Our aim was to identify, among 11 single layers, a crystal with an ionisation energy of 6.8 eV to within 0.1 eV. Each candidate's ionisation energy was calculated in turn with PBE0@PBE in GPAW. All calculations start from structures that had previously been relaxed with PBE.

Earlier calculations have already given the band gap for every candidate, and these values are collected in the following table.

```json
[
  {"candidate": "MoS2", "band gap (eV)": 2.83},
  {"candidate": "GeTe", "band gap (eV)": 1.87},
  {"candidate": "Bi2Sb4Te3Se6", "band gap (eV)": 1.70},
  {"candidate": "ZnGeI6", "band gap (eV)": 1.78},
  {"candidate": "ZnGeCl6", "band gap (eV)": 4.67},
  {"candidate": "GeI2", "band gap (eV)": 3.53},
  {"candidate": "BN", "band gap (eV)": 6.34},
  {"candidate": "HfPtSe4", "band gap (eV)": 2.17},
  {"candidate": "ZrHfPt2Se8", "band gap (eV)": 2.17},
  {"candidate": "AlN", "band gap (eV)": 4.78},
  {"candidate": "GaN", "band gap (eV)": 4.17}
]
```

The selection was guided by the trend seen earlier for single layers, in which a larger band gap mostly comes with a higher ionisation energy.

The search opened with MoS2, which gave 6.5 eV.

Since the value lay below the target, the next candidate was GeI2, which has a larger band gap of 3.53 eV, and its calculation returned 6.8 eV.

The search therefore stopped with this crystal as the one being looked for.